This section searches for the pressure that brings the elastic constant C33 of IrO2 (rutile) to 737 GPa, within 5 GPa. All runs use PBEsol in VASP. We can only run the calculations at 0, 3, 6, 9 and 12 GPa.

The search starts at 0 GPa, where the result is 667 GPa.

I start at one end of the range, and the result falls short. This leaves settings on one side only. With 3 GPa, the value becomes 691 GPa.

A straight line through the last two runs reaches the target at about 8.8 GPa. The nearest available setting is 9 GPa, which gives 738 GPa.

This result, 738 GPa at 9 GPa, lies close enough to 737 GPa, and we stop after three runs.